## Identification of a crystal with a specified density among crystals of the CsCl type

This section describes a search among 8 crystals of the CsCl type for a density of 4.73 g/cm³, with a tolerance of 0.30 g/cm³. Calculations are performed with MACE-MPA-0 in MACE 0.3.16, one candidate at a time. The following table gives the known mean atomic mass of every candidate.

```
candidate  mean atomic mass (u)
MgNi                         41
AlCo                         43
RuMo                         99
HfCo                        119
TiCo                         53
AlPt                        111
ZrCo                         75
MnHg                        128
```

In earlier results for crystals of the CsCl type, the density is mostly higher when the mean atomic mass is higher. The selection of candidates is based on this.

For HfCo, the first candidate, the calculated density is 12.64 g/cm³. This result is above the target, so a crystal with a lower mean atomic mass is taken next: MgNi, whose mean atomic mass is 41 u. It gives 4.86 g/cm³. This crystal is therefore accepted as the one looked for, and the search is concluded.